Among 9 crystals that contain aluminium, one with a density of states near the Fermi level of 0.16 states/eV per atom (tolerance 0.01 states/eV per atom) is sought. Each candidate is calculated in turn at the MS2 level in GPAW 26.7.0. The crystal structures had been relaxed with r2SCAN before these calculations. Candidates and their known mean atomic masses:

| candidate | structure | mean atomic mass (u) |
|---|---|---|
| LiAl2Rh | Heusler | 41 |
| NbCrAlC | P-6m2 | 46 |
| TiTaAl6 | P4/mmm | 49 |
| TiAl6W | C2/m | 49 |
| CaAl6 | Pm-3m | 29 |
| NbAl | Cmmm | 60 |
| AlW | Cmmm | 105 |
| Al4CuRh | C2/m | 46 |
| Nb6AlGa | Pm-3 | 82 |

Among crystals that contain aluminium, a higher mean atomic mass has mostly been found together with a higher density of states near the Fermi level in earlier results. This trend is used to select candidates.

Starting with Nb6AlGa, the result is 1.42 states/eV per atom. Above target. Next is CaAl6, with a lower mean atomic mass (29 u). Result: 0.16 states/eV per atom. The crystal therefore matches the target, and no further candidates are needed.